The task is to identify which of 9 crystals of four elements reaches an effective electron mass of 0.277 mₑ within 0.009 mₑ. Calculations with r2SCAN in the unnamed code treat one candidate at a time. Earlier calculations give the minimum direct gap of each candidate, listed in the following table.

```
candidate           minimum direct gap (eV)
Mg4HfSiO8 (F-43m)                     5.240
ZnAlInO4 (Imma)                       2.797
MgCu2SiS4 (I-42m)                     2.121
Ga3In4AsP6 (Cm)                       1.206
Mg2GeSnO6 (C2/m)                      3.202
AlGaInP3 (P6_3mc)                     1.462
Cs2LiSbI6 (Fm-3m)                     2.421
CaInAsO (P6_3mc)                      1.299
CaZr2SnO6 (P4/mmm)                    3.089
```

For crystals of four elements, earlier results indicate that the minimum direct gap and the effective electron mass mostly rise together: a larger minimum direct gap tends to accompany a larger effective electron mass. The choice of candidates follows this. The calculation for Mg4HfSiO8, taken first, yields 0.396 mₑ. To bring the value down, the next candidate is Mg2GeSnO6, with a smaller minimum direct gap of 3.202 eV. Its result is 0.291 mₑ. A straight line through the previous two results reaches the target at a minimum direct gap of about 2.930 eV. Calculating ZnAlInO4, the closest remaining candidate at 2.797 eV, gives 0.282 mₑ. The crystal therefore meets the requirement, and no further candidate is examined.